The biaxial strain in the (0001) plane at which the refractive index of BaTiO3 (R3m) reaches 2.48, within 0.01, is determined from PBEsol calculations performed with VASP. Runs could be performed at -3, -1.5, 0, +1.5 and +3 % only.

A value of 2.52 results from the initial calculation at −3 %.

The value from the first run at an extreme setting was found to be too high, which left settings on one side only. −1.5 % was taken next and gave 2.48. The target of 2.48 is thus met within the tolerance, and no further runs were required.